Calculations with r2SCAN in VASP 6.6.1 are used to determine the biaxial strain in the (0001) plane at which Be2AlGaIr4 (R-3m) has an in-plane stress of 3.3 GPa, to within 0.7 GPa. No settings other than -1.6, -0.8, +0.8 and +1.6 % were considered in the runs.

Starting at −0.8 %, the result is −3.6 GPa. The current value is too low, and the physics offers a clear guide here: more stretching needs more tensile stress. Following this, the search turns to +0.8 %, where the value is 3.5 GPa. That result is close enough to the target, so no further runs are needed. In total the search took two runs.